Calculations with r2SCAN, performed in VASP, were used to establish at which biaxial strain in the (10-10) plane the density of TaSi2 (P6_222) came to 9.023 g/cm³ within a tolerance of 0.010 g/cm³. The calculations were restricted to 0, +0.5, +1 and +1.5 %, and no other settings were available.

At 0 %, the initial calculation yielded 9.094 g/cm³. The current value was too high, and because stretching a crystal usually lowers its density, the search turned to the side this implied. At +0.5 % the result was 9.020 g/cm³. This value satisfied the tolerance set for the target, and the search finished after two runs in total. Interpolated between the runs, a value of exactly 9.023 g/cm³ corresponded to about +0.480 %.